Question: at what strain along [0001] under uniaxial stress does the minimum direct gap of NaLiB2C2 (P-6m2) reach 1.11 eV, within 0.02 eV? I answered this with MS2 calculations in VASP 6.6.1. The input structures are r2SCAN-relaxed. There are no runs outside 0, +1, +2 and +3 %, so intermediate settings cannot be checked.

The initial calculation at 0 % gives 1.41 eV. Result of the first run is too high, and it was taken at the outermost setting. The search therefore continues on the only side left, with +1 %, giving 1.28 eV.

The last two runs, joined by a straight line, reach the target at roughly +2.3 %. At +2 %, the nearest possible setting, the result is 1.11 eV. This meets the target within the tolerance. Total: three runs.